The search is for one of 10 crystals that contain oxygen with an effective electron mass of 0.42 mₑ, give or take 0.04 mₑ. Each candidate is calculated in turn with PBE in CP2K.

The table below collects the band gap of each candidate, taken from earlier calculations.

```
candidate     structure  band gap (eV)
HfZn2SnO6            R3          2.479
Sr2OF2             Cmmm          2.771
TiSiO4           P4_122          3.472
HfSiGe2O8            P3          4.161
K2O        antifluorite          1.738
RbLi6BiO6          R-3m          1.341
LiIO4            I4_1/a          2.248
AgMo2BiO8           I-4          2.006
SnCO4              P2_1          1.695
ZrGe3O8              Pm          2.771
```

For crystals that contain oxygen, earlier results show that band gap and effective electron mass tend to rise together: a larger band gap mostly means a larger effective electron mass. We use this to pick the next candidate. The search begins with AgMo2BiO8, giving 1.46 mₑ. The result is above the target, so we turn to a crystal with a smaller band gap, namely RbLi6BiO6 (1.341 eV), which gives 0.46 mₑ. So this is the crystal we set out to find, and it took two runs to get there.